I search 11 crystals of space group C2/m for a density of 5.8 g/cm³, allowing 0.3 g/cm³. One candidate at a time, I compute the density with r2SCAN in VASP.

Below is the mean atomic mass of every candidate, known before the search.

```
candidate   mean atomic mass (u)
CuH4Cl2O2                  18.94
HgPdPtTe3                 147.48
TlAu3S2                   143.23
CuCrO2                     36.88
CaV2O6                     26.44
NbW2Si4Ge2                 79.80
Na2IrO3                    47.70
Ag2Pd3Sn                  108.95
Ta2NbAl9                   58.14
YCu3Bi2O6                  66.12
ZrHfMo4N6                  61.46
```

In earlier results for crystals of space group C2/m, the density is mostly higher when the mean atomic mass is higher. This tells me which candidate to try.

I start with HgPdPtTe3, whose density comes out as 9.7 g/cm³. The value is too high, so the next candidate is NbW2Si4Ge2, with a lower mean atomic mass of 79.80 u. It yields 9.3 g/cm³. The result is above the target. Next I try CaV2O6, whose mean atomic mass is lower (26.44 u), and obtain 3.1 g/cm³. A linear estimate from the last two results gives a mean atomic mass of about 49.68 u. The closest remaining candidate is Na2IrO3 (47.70 u), which yields 7.0 g/cm³. A straight line through the last two results puts the target at a mean atomic mass of about 41.16 u. Of the crystals left, CuCrO2 comes nearest (36.88 u), and it gives 5.6 g/cm³. This crystal meets the requirement, and the search ends.